For AlIn4Sb5 (Imm2), I want the pressure that puts the lattice parameter b at 22.50 Å, within 0.02 Å. The runs use PBEsol in VASP 6.6.1. Only the settings 0, 0.5, 1, 1.5 and 2 GPa can be calculated here.

My first run is at 0 GPa and yields 22.80 Å. Because pressure usually shortens the lattice parameters and the current value is too high, the next setting to try is 0.5 GPa. It gives 22.71 Å.

A linear estimate from the last two runs puts the target near 1.67 GPa, so I run at 1.5 GPa, the closest available setting. It gives 22.56 Å. The last two runs, joined by a straight line, point to about 1.90 GPa. I take 2 GPa as the nearest setting and obtain 22.49 Å. It meets the target of 22.50 Å within the tolerance, so I made no further runs.